At which pressure does the minimum direct gap of TiWO5 (Pm) come to 1.327 eV, within 0.005 eV? This question is addressed by PBEsol calculations performed with GPAW. Prior to these calculations, all structures were relaxed using r2SCAN. Runs are available exclusively at 0, 2.5, 5 and 7.5 GPa, and no intermediate settings were examined.

An initial run at 0 GPa yields 1.436 eV. The starting setting lay at the end of the available range and produced a value that was too high. Only settings on one side are thus admissible, and 2.5 GPa, tested next, gives 1.384 eV. From a linear estimate through the last two points, the target should lie at roughly 5.2 GPa. At 5 GPa, the closest available setting, we obtain 1.353 eV. A straight line through the last two runs reaches the target at approximately 7.1 GPa. The nearest available setting, 7.5 GPa, gives 1.329 eV. Agreement with 1.327 eV is thus achieved within the tolerance, concluding the search after four runs.